**Choice of biaxial strain in the (001) plane for a target mean nearest-neighbour distance in Hf2TiNbN4 (Cmmm)**

The biaxial strain in the (001) plane at which the mean nearest-neighbour distance of Hf2TiNbN4 (Cmmm) equals 2.197 Å, to within 0.001 Å, is found by calculations in SevenNet 0.13.0 with SevenNet-0. Only the following settings are available for calculation: -0.5, 0, +0.5 and +1 %.

First run: +1 %, result 2.204 Å. The value so far is too high. Since stretching a crystal usually moves its atoms apart, the next run uses 0 %. It gives 2.199 Å.

The linear estimate from the last two runs is about -0.40 %. The next run is at the nearest setting, -0.5 %, and gives 2.193 Å. The search ends without a match. The neighbouring settings -0.5 % and 0 % give results on either side of 2.197 Å, and both lie outside the tolerance. The nearer of the two is 0 % (2.199 Å). Linear interpolation places the target at about -0.17 %.